Calculations with PBEsol, run in VASP 6.6.1, are used here to find the strain along [001] under uniaxial stress that brings the density of C (diamond) to 3.571 g/cm³ within 0.004 g/cm³. Here the choice is restricted: a run can be set up at -1, 0, +1 and +2 %, but nowhere else.

To begin with, a calculation at 0 % yields 3.546 g/cm³.
The result so far is too low, and physics points the way: stretching a crystal usually lowers its density. Moving accordingly to -1 % gives 3.573 g/cm³.
That is within the tolerance, so the search ends after two runs.